### Finding the biaxial strain in the (10-10) plane that gives SiC (P3m1) a chosen volume per atom

Which biaxial strain in the (10-10) plane gives SiC (P3m1) a volume per atom of 10.18 Å³, within 0.04 Å³? Runs with PET-MAD-S 1.6 in UPET 0.3.1 settle it. The search is limited to -2.4, -1.2, 0, +1.2 and +2.4 %, as runs at other settings are not possible.

A run at 0 % yields 10.35 Å³. The value so far is too high. Since stretching a crystal usually gives it more volume, the next setting is −2.4 %. It gives 9.95 Å³.

The last two results, joined by a straight line, hit the target at about −1.0 %. A run at −1.2 %, the nearest setting, gives 10.15 Å³. The target is met at −1.2 %, with 10.15 Å³.

The table below lists all runs in the order they were made.

| strain (%) | volume per atom (Å³) |
|---|---|
| 0 | 10.35 |
| −2.4 | 9.95 |
| −1.2 | 10.15 |